# Finding the strain along [0001] under uniaxial stress that gives BaTiFe2O6 (R3) a set band gap

For BaTiFe2O6 (R3), we search for the strain along [0001] under uniaxial stress that brings the band gap to 1.639 eV. A result within 0.007 eV counts as a match. The method is r2SCAN, and the program is GPAW. The runs are limited to -1, 0, +1 and +2 %.

We start at 0 %. The result is 1.595 eV. This is below the target. We cannot yet tell which way to move. A second run at +1 % gives 1.547 eV.

From the last two runs, a straight line puts the target near −0.9 %. We use −1 %, which is nearest. This gives 1.643 eV. This is within the tolerance of the target, so the search ends.